Matching a target density of states near the Fermi level among crystals that contain niobium

To find which of 11 crystals that contain niobium came to a density of states near the Fermi level of 0.381 states/eV per atom, within 0.030 states/eV per atom, candidates were calculated singly in the unnamed plane-wave code with r2SCAN.

Below, each candidate is listed with its volume per atom, taken from earlier calculations.

| candidate | structure | volume per atom (Å³) |
|---|---|---|
| Nb8Au | I4/mmm | 17.932 |
| ZrHf2NbN4 | Cmmm | 11.486 |
| Hf2NbN | Cmmm | 16.412 |
| Ti2NbCN2 | I4/mmm | 10.139 |
| TiNb2Mo3 | P4/mmm | 16.361 |
| Nb4MoC2N3 | P-6m2 | 10.875 |
| NbNi3 | P6_3/mmc | 12.030 |
| TaNb2 | cubic Laves | 18.499 |
| TiNbMo2 | F-43m | 16.188 |
| HfNb3N4 | P-6m2 | 10.870 |
| TiNbAl5Mo | P4/mmm | 15.747 |

For crystals that contain niobium, earlier results indicated that the density of states near the Fermi level was mostly higher where the volume per atom was larger. This rule guided the search.

Ti2NbCN2 was calculated first. Its density of states near the Fermi level was 0.342 states/eV per atom.

Too low. The search moved to a larger volume per atom and chose HfNb3N4, at 10.870 Å³, which gave 0.191 states/eV per atom.

The result for HfNb3N4 moved away from the target, against the rule of thumb, so the volume per atom was not all that counted. A candidate with a larger volume per atom was needed because the result was too low. NbNi3, with 12.030 Å³, gave 0.534 states/eV per atom.

A linear estimate from the last two results placed the target near a volume per atom of 11.513 Å³. The closest candidate left was ZrHf2NbN4, with 11.486 Å³, which gave 0.361 states/eV per atom.

This crystal matched the target of 0.381 states/eV per atom, and the search was ended after four runs.